Finding the biaxial strain in the (0001) plane that gives GaAlN2 (P3m1) a chosen band gap

The question is this. At what biaxial strain in the (0001) plane does the band gap of GaAlN2 (P3m1) reach 2.786 eV, within 0.006 eV? We answer it with PBEsol calculations in Quantum ESPRESSO 7.5. Calculations can be run at -1, -0.5, 0, +0.5 and +1 %, and at no other setting.

We start at 0 %. The result is 2.814 eV. The result lies above the target, and one run gives no direction. So we also run at +0.5 %, which gives 2.789 eV. This meets the target of 2.786 eV. We stop here.